This search looked for the biaxial strain in the (0001) plane that brought the in-plane stress of TaS2 (R3m) to -3.98 GPa, with a tolerance of 0.60 GPa, using rev-vdW-DF2 in CP2K. The set of settings at which runs could be made was restricted to -2, -1, +1 and +2 %.

Starting at +2 %, the calculated value was 5.15 GPa. At this point the result was too high. It is known that more stretching needs more tensile stress. The search therefore moved to +1 %, which gave 2.68 GPa. From the last two runs, a linear estimate placed the target near -1.7 %. The nearest available setting, -2 %, gave -6.01 GPa. A linear estimate from the last two runs put the target at about -1.3 %, so the next run was made at the nearest available setting, -1 %. It gave -2.89 GPa. The workflow stopped without success. Neither -2 % nor -1 %, adjacent among the available settings, gave a result within the tolerance, although the target of -3.98 GPa lay between them. -1 % was the closer, giving -2.89 GPa. A linear estimate put the matching setting at about -1.3 %.